**Biaxial strain in the (111) plane and the in-plane stress of Au (fcc)**

Calculations with rSCAN in GPAW show at which biaxial strain in the (111) plane the in-plane stress of Au (fcc) comes to -0.90 GPa, within 0.20 GPa. The available settings are -1.5, -0.75, +0.75 and +1.5 %. No others can be used.

We start at +1.5 %. The result is 1.44 GPa. The current result is too high. Because more stretching needs more tensile stress, the search turned to +0.75 %, which gave 0.58 GPa. Drawing a straight line through the last two results gives about -0.54 %. The run at -0.75 %, the nearest setting, yields -0.83 GPa. This is within the tolerance, and the search ends.